Finding the biaxial strain in the (0001) plane that gives WS2 (P6_3/mmc) the wanted volume per atom

The question here is at which biaxial strain in the (0001) plane the volume per atom of WS2 (P6_3/mmc) reaches 17.44 Å³, within 0.07 Å³. We answer it with PBE+D3(BJ) calculations in GPAW. Runs can only be done at the following settings: 0, +1.5, +3 and +4.5 %.

At +1.5 %, the first calculation gives 17.84 Å³. So far the result is too high. The physics helps here: stretching a crystal usually gives it more volume. Following that, we go to 0 %, which gives 17.40 Å³. The target of 17.44 Å³ is met within the tolerance, and the search ends here. If we interpolate between the runs, the value would be exactly 17.44 Å³ at about +0.14 %.